### Solution: choosing among crystals that contain zinc by effective hole mass

The task is to find, among 11 crystals that contain zinc, a crystal whose effective hole mass is 0.355 mₑ to within 0.040 mₑ. The effective hole mass is computed with PBE in GPAW 26.7.0, one crystal after another. The crystal structures had been relaxed with PBEsol before these calculations. From earlier calculations we have the following values of band gap for the candidates.

```
candidate,structure,band gap (eV)
ZnCdGeO4,Imma,0.8
Zn3Cd3Te5S,Cm,0.7
MgZnGe2O6,R3,3.0
Mg3Zn2CdSe3S3,P31m,1.8
ZnO,wurtzite,0.8
ZnSiN2,R-3m,2.3
MgZnCd2Te4,P3m1,1.1
MgZnPbS3,P3m1,0.7
ZnCdSeS,Pmm2,1.0
MgSc4ZnO8,F-43m,3.7
ZnCd3HgSe5,Cm,0.3
```

For crystals that contain zinc, earlier results suggest a simple rule: a larger band gap usually means a larger effective hole mass. We let this rule steer the search.

Our first candidate, MgSc4ZnO8, gives 1.106 mₑ.

That is too high, so the next candidate has a smaller band gap: ZnSiN2, with 2.3 eV. It gives 0.677 mₑ.

Fitting a straight line to the last two results points to a band gap of about 1.2 eV. The nearest candidate left is MgZnCd2Te4 with 1.1 eV, and we find 0.244 mₑ.

With the value too low, the next choice is Mg3Zn2CdSe3S3, which has a larger band gap of 1.8 eV and gives 0.357 mₑ.

We have found the crystal we were looking for, after four runs.